Which of 14 crystals of space group Imm2 that contain selenium has a volume per atom of 24.9 Å³, within 0.3 Å³? We calculate the volume per atom for one candidate at a time with PET-OMAD-S in UPET. The mean atomic mass is already known for each candidate and is listed below.

| candidate | mean atomic mass (u) |
|---|---|
| In3BiTe4Se2 | 122.2 |
| Cd5TeSe2S2 | 91.2 |
| Cd5TeSe4 | 100.6 |
| SbAsTe2Se | 106.2 |
| Zn5TeSe4 | 77.0 |
| Mg6Zn2Te7Se | 78.0 |
| MgZn2Te2Se | 81.5 |
| Cd3TeSeS | 96.0 |
| Na2Bi2SeS3 | 79.9 |
| LiIn2BiSeS | 92.8 |
| Hg3TeSeS | 140.1 |
| BeCd4Te3Se2 | 99.9 |
| Zn5TeSeS3 | 63.0 |
| Zn3TeSeS | 72.5 |

Among crystals of space group Imm2 that contain selenium, earlier results indicate that the mean atomic mass and the volume per atom tend to rise together. This is used to guide the choice. The first candidate is Zn5TeSe4, with a volume per atom of 23.4 Å³. The value falls short, so we move to Cd5TeSe2S2, with a higher mean atomic mass of 91.2 u, and obtain 27.8 Å³. From a linear estimate based on the last two results, the target lies at a mean atomic mass of about 81.8 u. Among those left, MgZn2Te2Se is nearest (81.5 u) and gives 27.6 Å³. With the result above the target, we try Mg6Zn2Te7Se, whose mean atomic mass of 78.0 u is lower. Its result is 25.0 Å³. It therefore matches the target of 24.9 Å³, and the search is complete.